For Li5PS4Cl2 (Amm2), I searched for the strain along [010] under uniaxial stress that sets its transverse strain to 0.40 %, within 0.04 %, using r2SCAN in GPAW. Only the following settings could be computed: -1.5, -0.75, +0.75 and +1.5 %.

At -0.75 %, the result is 0.21 %.

So far the value was too low. It is well established that a crystal that is stretched in one direction usually shrinks across it, so the next setting to try was -1.5 %, and it gave 0.42 %.

That result lies within the tolerance, so two runs were all it took.

If I interpolate between my runs, the value should be exactly 0.40 % near -1.429 %.